Screening crystals that contain silicon by density

Which of these 10 crystals that contain silicon reaches a density of 2.6 g/cm³, to within 0.3 g/cm³? To find out, we run PBE calculations in CP2K, one crystal after another. Each candidate's mean atomic mass is available from the outset and is listed below.

```
candidate	structure	mean atomic mass (u)
LaPtSi	I4_1md	121
Ti3CoSi8	Pm-3m	36
Si2Sn	C2/m	58
ZrTiSi2	Pmmm	49
Pt2Si	I4/mmm	139
Ti2SiGe3	C222_1	57
PdIr3Si3Ge	Pm	105
Si5Ge	I-4m2	36
Zr3Hf2Ti3Si8	Pmm2	62
La2AlPtSi2	Imm2	93
```

In earlier results for crystals that contain silicon, the density was mostly higher where the mean atomic mass was higher. We use that to pick the next candidate.

1. To begin, we calculate LaPtSi and obtain 8.9 g/cm³.
2. We need to come down, so we try Zr3Hf2Ti3Si8, whose mean atomic mass of 62 u is lower. The calculation gives 6.1 g/cm³.
3. The result is above the target. Next is Si5Ge, whose mean atomic mass is lower at 36 u, and it comes out at 2.8 g/cm³.

The result lies within the tolerance, which makes this crystal the answer.